The task was to identify which of 16 point defects in crystals that contain aluminium has a substitution energy of 1.573 eV within 0.200 eV. The substitution energy was computed successively for individual candidates with r2SCAN in VASP. The following table gives the change in volume per atom of the candidates, taken from earlier calculations.

| candidate | crystal structure | defect | change in volume (%) |
|---|---|---|---|
| Sc2Al | P6_3/mmc | Si-doped, cell of 36 atoms | -0.89 |
| AlCuTe2 | I-42d | Pb-doped, cell of 32 atoms | 2.53 |
| LuAl3 | P6_3/mmc | Pb-doped, cell of 24 atoms | 2.95 |
| YAl2 | cubic Laves | Ge-doped, cell of 24 atoms | -0.49 |
| ScAlN2 | R-3m | Hg-doped, cell of 32 atoms | 3.97 |
| Al3Ga4As7 | R3m | Sn-doped, cell of 42 atoms | 1.25 |
| TiAl6Mo | P4/mmm | Ge-doped, cell of 32 atoms | -0.06 |
| ZnAlGaS4 | I-4 | Bi-doped, cell of 35 atoms | 4.81 |
| Al2CdSO3 | R-3m | Ag-doped, cell of 28 atoms | -0.52 |
| Zr6AlSn | Pm-3 | Ge-doped, cell of 32 atoms | -0.49 |
| Al4SbAsP2 | R3m | Te-doped, cell of 32 atoms | -0.52 |
| AlGaIn2As4 | P3m1 | Si-doped, cell of 32 atoms | 0.21 |
| Al2Cu | I4/mcm | Ag-doped, cell of 24 atoms | 2.56 |
| TiNbAl5Cu | P4/mmm | Hf-doped, cell of 32 atoms | 1.30 |
| AlGa3SbAs3 | Amm2 | Cd-doped, cell of 32 atoms | 1.03 |
| Nb3AlCN3 | Pmm2 | P-doped, cell of 32 atoms | 3.58 |

Earlier results for point defects in crystals that contain aluminium show that those with a larger change in volume per atom mostly have a higher substitution energy. This trend was used to guide the choice among the candidates.

We began with Ge-doped YAl2, for which the substitution energy is -0.081 eV.

The value lies below the target. The next candidate, Cd-doped AlGa3SbAs3, has a larger change in volume per atom of 1.03 % and gives 1.026 eV.

Linear estimation from the two most recent results points to a change in volume per atom of about 1.78 %. Among the remaining crystals, Hf-doped TiNbAl5Cu, with 1.30 %, is closest and gave 0.245 eV.

The outcome for Hf-doped TiNbAl5Cu does not follow the rule of thumb, suggesting that the change in volume per atom accounts for only part of the variation. With the value below the target, the search moved to Pb-doped AlCuTe2, a crystal with a larger change in volume per atom (2.53 %), which gives 1.441 eV.

With the tolerance met, this crystal is identified as the one sought.